Runs with PBE+D3(BJ) in VASP 6.6.1 are used to find the pressure at which AgSbPCl (Amm2) reaches a mean nearest-neighbour distance of 2.585 Å. A deviation of up to 0.002 Å is accepted. The runs are limited to 0, 1.5, 3 and 4.5 GPa.

At 1.5 GPa, the first run yields 2.602 Å. The value so far is too high. We know that pressure usually brings the atoms closer together. This points to 4.5 GPa as the next setting. It gives 2.572 Å. A straight line through the two latest points suggests 3.2 GPa. Running at 3 GPa, as close as the settings allow, gives 2.586 Å. The tolerance is met, so the search ends. It took three runs in total.

The following table collects every run, in order of execution.

| pressure (GPa) | mean nearest-neighbour distance (Å) |
|---|---|
| 1.5 | 2.602 |
| 4.5 | 2.572 |
| 3 | 2.586 |